The task is to find the biaxial strain in its plane at which GaTe (single layer) has an ionisation energy of 5.297 eV, to within 0.005 eV. The calculations use PBEsol in GPAW 26.7.0. Keep in mind that runs exist only for 0, +0.75, +1.5 and +3 %, so the answer must be one of these settings.

At 0 %, the starting point, the result is 5.354 eV. The search began at one boundary of the settings, where the value proved too high. Moving to the only side left, it tries +0.75 % and finds 5.325 eV.

From the last two runs, a linear estimate places the target at roughly +1.47 %. The next run is at +1.5 %, the closest available setting, and yields 5.300 eV. The value is within the tolerance, which completes the search after three runs.